To find which of 11 crystals that contain barium reaches a formation energy of −3.32 eV/atom (within 0.09 eV/atom), I calculated candidates one after the other using PBEsol in CP2K 2026.2.

Here are the known values of the mean atomic mass for all the candidates.

```
candidate            mean atomic mass (u)
BaSr2Ti2SnO9 (P3m1)                    45
Ba2MgWO6 (Fm-3m)                       58
Ba2ZrNbO6 (Fm-3m)                      55
Ba2CdHgSe4 (Pmn2_1)                   113
Ba2CdHgTe4 (Pmn2_1)                   137
BaTaAsO2 (P4/mmm)                      85
BaCdSn2 (Amm2)                        122
Ba2TiRuO6 (P4/mmm)                     52
BaSrZr2O6 (Pmm2)                       50
BaZr2PbO6 (Pmm2)                       62
Ba2CuTeSe6 (I4/m)                      94
```

The guide here was a trend from earlier results for crystals that contain barium, in which a higher mean atomic mass mostly comes with a higher formation energy.

Ba2CdHgTe4 came first and gave −1.04 eV/atom. With the result too high, BaZr2PbO6 came next because of its lower mean atomic mass (62 u). It gave −2.97 eV/atom. A linear estimate from the last two results gives a mean atomic mass of about 48 u. The nearest candidate still left was BaSrZr2O6 (50 u), which gave −3.37 eV/atom. Since this is within the tolerance, this crystal is the answer, found after three runs.